# Finding the strain along [001] under uniaxial stress at which Be4CdTe5 (I-4m2) reaches the wanted band gap

To see where the band gap of Be4CdTe5 (I-4m2) comes to 1.66 eV within 0.01 eV, I varied the strain along [001] under uniaxial stress and calculated each case with PBEsol in VASP 6.6.1. Of all the settings, only -1.6, -0.8, 0, +0.8 and +1.6 % are open to me for runs.

The first calculation was at -1.6 %. It came out at 1.57 eV. The value from my first run was too low, and that run had used the last setting available in that direction. That left one side only, so I tried 0 % and got 1.63 eV. A straight line through the last two runs reaches the target at about +0.80 %. The nearest setting I could use was +0.8 %, and it gave 1.66 eV. This is close enough to 1.66 eV, and the search ended with that run.

I have put all of these runs in a table below, in the order they were done.

| strain (%) | band gap (eV) |
|---|---|
| -1.6 | 1.57 |
| 0 | 1.63 |
| 0.8 | 1.66 |